## Identifying a crystal with the target Debye temperature among crystals that contain arsenic

To find a Debye temperature of 538.79 K within 9.00 K among 15 crystals that contain arsenic, candidates are calculated one at a time with r2SCAN in VASP 6.6.1.

Previously calculated mean nearest-neighbour distances of the candidates are given in the table below.

```
candidate     structure  mean nearest-neighbour distance (Å)
MgHgPb2As4          I-4                               2.6512
AlInAs2           P-4m2                               2.5136
Al3GaSb3As          R3m                               2.5652
MgGeAsP      I2_12_12_1                               2.4162
AlAs        zinc blende                               2.4580
AlCdAsSe            R3m                               2.4816
AlGaBiAs     I2_12_12_1                               2.5420
CdGeAs2           I-42d                               2.4977
GaIn5As6           P31m                               2.5647
Al2InSbAs2         P3m1                               2.5497
Al4GaAs3N2        I-4m2                               2.2138
GaInAs2             R3m                               2.5027
AlB2As3            P3m1                               2.1322
ScAs          rock salt                               2.7406
Ga4SbAs3           Pmm2                               2.4791
```

For crystals that contain arsenic, earlier results indicate that the Debye temperature is mostly lower where the mean nearest-neighbour distance is larger. This guides the choice. The first candidate, ScAs, gives 424.73 K. Being too low, the result calls for a smaller mean nearest-neighbour distance. GaIn5As6, with 2.5647 Å, gives 260.03 K. Against the rule of thumb, GaIn5As6 moved the result away from the target. The mean nearest-neighbour distance is evidently not the only factor, and the search goes on. Since the result is too low, we turn to a smaller mean nearest-neighbour distance and take Al4GaAs3N2 (2.2138 Å). It gives 486.32 K. A linear estimate from the last two results places the target at a mean nearest-neighbour distance of about 2.1324 Å. The closest remaining candidate is AlB2As3, at 2.1322 Å, which gives 542.65 K. It is thus the crystal sought, identified after four runs.